Using LDA in GPAW, we calculate the effective hole mass of 13 crystals of three elements one at a time until one comes to 0.471 mₑ, within 0.050 mₑ. We took the crystal structures as relaxed beforehand with r2SCAN+rVV10. For each candidate, the band gap is available from previous calculations and is listed below.

| candidate | structure | band gap (eV) |
|---|---|---|
| GeICl | Pnma | 2.29 |
| Ge4Se3S | Cc | 0.86 |
| W2Te3S | Cm | 0.83 |
| GeSnS4 | P-3m1 | 0.54 |
| Sn2TeSe | Pmn2_1 | 0.38 |
| WMo3O8 | Pmm2 | 0.49 |
| GeSn3Se4 | Cmc2_1 | 0.65 |
| PbPTe3 | R-3 | 0.82 |
| Ge4Se3S | Cm | 0.85 |
| Sc2Ge2S5 | P-3m1 | 0.86 |
| W4Te7Se | P3m1 | 0.52 |
| Ge3SnO6 | R3 | 2.76 |
| WMoTe4 | Cmm2 | 0.92 |

For crystals of three elements, earlier results suggest that the effective hole mass is mostly larger where the band gap is larger. We let this guide the search.

1. Starting with WMoTe4, we get 1.624 mₑ.
2. The value is too high. Sn2TeSe has a smaller band gap, namely 0.38 eV, so it comes next, giving 0.202 mₑ.
3. Drawing a straight line through the last two points, we expect the target at a band gap of roughly 0.48 eV. WMo3O8, with 0.49 eV, is nearest among those left. Its result is 0.466 mₑ.

This is the crystal we were looking for, and the search ends here.